We search for the share of Sc replaced by Ga that brings the lattice parameter a of Sc2O3 (R-3c) to 5.2806 Å, within 0.0200 Å, using PBEsol calculations in VASP. The available settings are limited to 0, 25, 50, 75 and 100 %.

The run at 0 % comes first and gives 5.3223 Å. With the value of the first run too high at the extreme setting, the search can proceed in one direction only. It continues with 25 %, giving 5.2446 Å. Settings 0 % and 25 % are neighbours, and their results lie on either side of the target, 5.2806 Å. Neither is within tolerance, so no setting qualifies. The closest result is 5.2446 Å, for 25 %, and a straight line between the two reaches the target at about 13 %.